Calculations with r2SCAN in the unnamed code are run on 11 crystals of space group P-6m2 in turn. The aim is a basal-plane phonon-limited resistivity at 300 K of 10 μΩ cm. The tolerance is 1 μΩ cm.

For each candidate, the Drude plasma energy is already known from earlier calculations. The table shows these values.

| candidate | Drude plasma energy (eV) |
|---|---|
| CuRu5 | 6.74 |
| V2CN | 5.21 |
| ZrTiN2 | 4.37 |
| Ta2P3 | 3.17 |
| Sr2NiCuSb2 | 3.15 |
| Cu2SnSb | 7.17 |
| Sr2NiCuP2 | 3.39 |
| Mo2SbP | 4.95 |
| W2SiC | 4.22 |
| Sr2NiCuAs2 | 3.25 |
| ZrMoC2 | 3.07 |

Earlier results for crystals of space group P-6m2 show that those with a higher Drude plasma energy mostly have a lower basal-plane phonon-limited resistivity at 300 K. This guides the choice of candidates.

1. Sr2NiCuSb2 is calculated first. It gives 17 μΩ cm.
2. The result lies above the target. The search moves to a higher Drude plasma energy. The next candidate is Sr2NiCuP2, with 3.39 eV. It yields 15 μΩ cm.
3. The value exceeds the target. A crystal with a higher Drude plasma energy is chosen next: W2SiC, at 4.22 eV. It gives 29 μΩ cm.
4. For W2SiC, the value went the wrong way. The Drude plasma energy alone does not determine the result. The search goes on. Since the value is too high, the next crystal needs a higher Drude plasma energy. Mo2SbP has a Drude plasma energy of 4.95 eV. Its calculated value is 28 μΩ cm.
5. Since the value is too high, the next crystal needs a higher Drude plasma energy. CuRu5 has a Drude plasma energy of 6.74 eV. Its calculated value is 10 μΩ cm.

This crystal meets the tolerance. The search among candidates is complete.